The question here is which biaxial strain in the (10-10) plane brings the mean nearest-neighbour distance of K2BiSbO6 (R3) to 2.1516 Å, within 0.0010 Å. I ran PBE in VASP to find it. The available runs cover -4.5, -3, -1.5 and 0 % and nothing in between.

I start at -4.5 % and get 2.1438 Å. With the value too low, I used what is known from physics: stretching a crystal usually moves its atoms apart. That pointed me to -3 %, and the run gave 2.1521 Å.

That is close enough, so no further runs were needed. Between the runs, the interpolated setting for exactly 2.1516 Å is about -3.09 %.